Goal: find the pressure that gives Sn2SeS3 (P3m1) a minimum direct gap of 1.685 eV, to within 0.004 eV. Each run is an HSE06@PBE calculation in GPAW 26.7.0. All crystal structures had been relaxed with PBE+D3(BJ) before these calculations. The search is limited to 0, 0.5, 1 and 1.5 GPa. Runs at other settings are not possible.

Starting at 0 GPa yields 1.743 eV.

The first run used an end setting and gave a value that was too high. Only settings on one side remain. The next is 1 GPa, which gives 1.684 eV. The result meets the tolerance. We stop here.